### Selecting from crystals of space group P4/mmm a crystal with a chosen bulk modulus

Among 13 crystals of space group P4/mmm, we look for one whose bulk modulus is 25.8 GPa, to within 5.0 GPa. Each candidate is calculated in turn with MACE-MPA-0+D3(BJ), using MACE.

We begin from the volume per atom of the candidates, available from earlier calculations and listed below.

```
candidate   volume per atom (Å³)
BaSrZrSnO6                  14.4
BaSrSO                      24.7
Ca2ZrPbO6                   14.6
CsRbPb2Cl6                  36.4
BaTiSO2                     16.0
KLaHf2O6                    13.8
Ba2YBiO6                    16.2
BaHfAl2O6                   10.6
CuAgCl2                     18.9
CaSn3Se2S2                  25.3
Cs2TaNbO6                   14.2
BaSrHfTiO6                  13.4
Ce3ZrO8                     12.8
```

The choice is guided by what earlier results show for crystals of space group P4/mmm: a larger volume per atom usually comes with a lower bulk modulus.

We begin with CuAgCl2 and obtain 55.1 GPa. This is too high, so the next candidate should have a larger volume per atom: BaSrSO, with a volume per atom of 24.7 Å³. It gives 54.6 GPa. Since the value is too high, the next candidate is CaSn3Se2S2, with a larger volume per atom of 25.3 Å³. Its result is 55.5 GPa. With CaSn3Se2S2 the value moved the wrong way. The volume per atom guides the search, but it does not decide everything, and we carry on. To bring the value down, we move to a larger volume per atom and take CsRbPb2Cl6, at 36.4 Å³. The calculation gives 23.3 GPa. Its result lies within the tolerance of the target, so this is the crystal sought, found after four runs.